For AlIn3SbP3 (Amm2), which share of P replaced by As gives a volume per atom of 27.568 Å³? A result within 0.100 Å³ counts. We find out with LDA in SIESTA. The calculations can be done at 0, 33.3, 66.7, 83.3 and 100 %. No other settings are available.

At 66.7 %, the first run gives 27.234 Å³.

The result is too low. To see which way to go, we need a second run. At 83.3 % we get 27.586 Å³.

The search ends here, after two runs, since this result meets the target within the tolerance.

An interpolation between the runs puts exactly 27.568 Å³ at roughly 82.5 %.